Selecting from crystals that contain germanium by maximum zone-centre phonon frequency without LO shift

The target is a maximum zone-centre phonon frequency without LO shift of 258.32 cm⁻¹, within 20.00 cm⁻¹, among 13 crystals that contain germanium. Each candidate is calculated separately with PBEsol in VASP 6.6.1.

Earlier calculations supply the following values of mean nearest-neighbour distance:

| candidate | structure | mean nearest-neighbour distance (Å) |
|---|---|---|
| Ge5Sn | I-4m2 | 2.50 |
| K2BaGeO4 | I-4 | 2.10 |
| ZrGe2SnO6 | R3m | 2.00 |
| GeO2 | Pa-3 | 1.93 |
| CdGeO3 | R-3c | 1.97 |
| Zr2GeSnO8 | I-4 | 1.93 |
| GeSe2 | I-42d | 2.38 |
| Ti2NbGe6 | C222 | 2.65 |
| Ge2SnS3 | Immm | 2.68 |
| TiNiGe | half-Heusler | 2.42 |
| GeSnO4 | Pnc2 | 1.90 |
| MnNiPtGe | F-43m | 2.59 |
| MgGeCS | Pmm2 | 2.10 |

Earlier results for crystals that contain germanium show that those with a larger mean nearest-neighbour distance mostly have lower values of maximum zone-centre phonon frequency without LO shift. This guides the choice.

Calculated first, GeSnO4 gives 746.16 cm⁻¹. This is above the target. A candidate with a larger mean nearest-neighbour distance should help, and Ge5Sn has one, at 2.50 Å. Its result is 264.21 cm⁻¹. That meets the target of 258.32 cm⁻¹, and the search stops after two runs.